In this example, the question is which of 13 crystals that contain copper has a Young's modulus of 132.35 GPa, within 5.00 GPa. We calculate the Young's modulus for one candidate at a time, using PBEsol in the unnamed code. Earlier calculations give the volume per atom of each candidate, listed in the table below.

```
candidate    structure  volume per atom (Å³)
Al4CuRh5        P4/mmm                  13.0
InCuSe2           Ima2                  24.0
FeCu3Se2S2       P-42m                  19.0
Cu6TeSeS4         P3m1                  18.3
Na2LiCuS2        P-6m2                  17.4
ScInCu2O4        P-3m1                  13.1
TiAlCuIr         F-43m                  13.8
Cu2HgGeTe4       I-42m                  28.0
InCu4Ag          F-43m                  13.8
NiCu2Ag           P4mm                  12.4
LiCuO2            R-3m                   8.5
CuAg2Ru           P3m1                  14.5
CaCu2SiSeS3         Cm                  19.9
```

Among crystals that contain copper, those with a larger volume per atom have mostly shown a lower Young's modulus in earlier results. That rule guides the choice here.

First on the list is Cu6TeSeS4, which gives a Young's modulus of 37.78 GPa. Because the result is too low, we choose NiCu2Ag, whose volume per atom of 12.4 Å³ is smaller. Its result is 126.60 GPa. That falls short, so the next candidate is LiCuO2, with a smaller volume per atom of 8.5 Å³. Its result is 178.92 GPa. So far the search has not found a match. From the results and the rule that guided the search, the crystal we want should have a volume per atom between 8.5 Å³ and 12.4 Å³, yet none of the remaining candidates falls in that range. The closest result came from NiCu2Ag, with 126.60 GPa.